In this exercise we ask at which thickness of a hydrogen-capped film with (111) faces the band gap of Si (diamond) reaches 1.3 eV, within 0.1 eV. We answer it with LDA calculations in GPAW. The structures used here were relaxed beforehand with PBEsol. Keep in mind that results can be obtained for 6.3, 9.4, 12.6 and 15.7 Å only, so those are the settings we can check.

At 9.4 Å, the first calculation gives 1.0 eV. We are below the target and need a second point to find the direction. At 15.7 Å, the result is 0.8 eV. That moved us away from the target. We turn around and run 6.3 Å, which gives 1.3 eV. The result falls within the tolerance, so the search is finished after three runs.